Which of 15 crystals that contain oxygen had a band gap of 2.1 eV, within 0.2 eV? To find out, we calculated the band gap of one candidate at a time, using GLLB-SC in GPAW. The structures used here came from an earlier relaxation with HSE06.

For every candidate, the mean atomic mass was known in advance. It is given in the table below.

| candidate | mean atomic mass (u) |
|---|---|
| CaSnO3 (cubic perovskite) | 41.36 |
| Li2O (Pnma) | 9.96 |
| Ca2SiO4 (I4/mmm) | 24.61 |
| NaNbO3 (P4mm) | 32.78 |
| BaTiO3 (P4mm) | 46.64 |
| WO3 (P4/nmm) | 57.96 |
| KTaO3 (cubic perovskite) | 53.61 |
| SrSnO3 (cubic perovskite) | 50.87 |
| Ba2TiSnO6 (Fm-3m) | 53.72 |
| TiO2 (rutile) | 26.62 |
| Na2BiSbO4 (C2) | 55.09 |
| BaO (NiAs type) | 76.66 |
| CaSi2O5 (C2/c) | 22.03 |
| TiO2 (Fd-3m) | 26.62 |
| BaSnO3 (cubic perovskite) | 60.81 |

We used a trend seen in earlier results for crystals that contain oxygen: those with a higher mean atomic mass mostly had a smaller band gap. This guided which candidate we picked. The first candidate was BaTiO3, and its band gap came out as 3.9 eV. Too high. We moved to a crystal with a higher mean atomic mass and chose WO3, at 57.96 u. Its result was 2.2 eV. This was the crystal we had been looking for, so the search stopped here.